Picking a crystal with a set density from crystals that contain tin

This brief searches 14 crystals that contain tin for one whose density is 7.67 g/cm³, to within 0.30 g/cm³. Each candidate is calculated in turn with PET-OMat-S, using UPET.

The known values of the mean atomic mass for all candidates are as follows.

```json
[
  {"candidate": "AuSn2", "structure": "I4/mmm", "mean atomic mass (u)": 144.80},
  {"candidate": "BaNaAgSnSe4", "structure": "C2", "mean atomic mass (u)": 87.85},
  {"candidate": "Cu2AgAuSn2", "structure": "I4mm", "mean atomic mass (u)": 111.56},
  {"candidate": "CuSn2", "structure": "I4/mcm", "mean atomic mass (u)": 100.32},
  {"candidate": "Hf5CuSn3", "structure": "P6_3/mcm", "mean atomic mass (u)": 145.79},
  {"candidate": "Si5SnC6", "structure": "R3", "mean atomic mass (u)": 27.60},
  {"candidate": "Ni5AuSn2", "structure": "Amm2", "mean atomic mass (u)": 90.98},
  {"candidate": "CuSn2", "structure": "fluorite", "mean atomic mass (u)": 100.32},
  {"candidate": "HfSnS4", "structure": "I-4m2", "mean atomic mass (u)": 70.91},
  {"candidate": "AgAu4Sn", "structure": "P-6m2", "mean atomic mass (u)": 169.08},
  {"candidate": "MgSnTeSe", "structure": "P4/mmm", "mean atomic mass (u)": 87.40},
  {"candidate": "Ti2SnPb3O9", "structure": "Cmmm", "mean atomic mass (u)": 65.34},
  {"candidate": "GeSnSb4Se8", "structure": "P2/m", "mean atomic mass (u)": 93.58},
  {"candidate": "Ti2SnPbO6", "structure": "P4/mmm", "mean atomic mass (u)": 51.76}
]
```

The choice here is guided by earlier results for crystals that contain tin: a higher mean atomic mass mostly comes with a higher density.

1. For MgSnTeSe, the first candidate, the calculated density is 5.29 g/cm³.
2. To bring the value up, the search moves to a higher mean atomic mass. With 111.56 u, Cu2AgAuSn2 is chosen, and it gives 9.89 g/cm³.
3. To bring the value down, the search moves to a lower mean atomic mass. With 87.85 u, BaNaAgSnSe4 is chosen, and it gives 4.85 g/cm³.
4. The result lies below the target. The next candidate therefore has a higher mean atomic mass: CuSn2 (I4/mcm), at 100.32 u, which gives 7.86 g/cm³.

This is the crystal that was sought, and no further candidates need to be checked.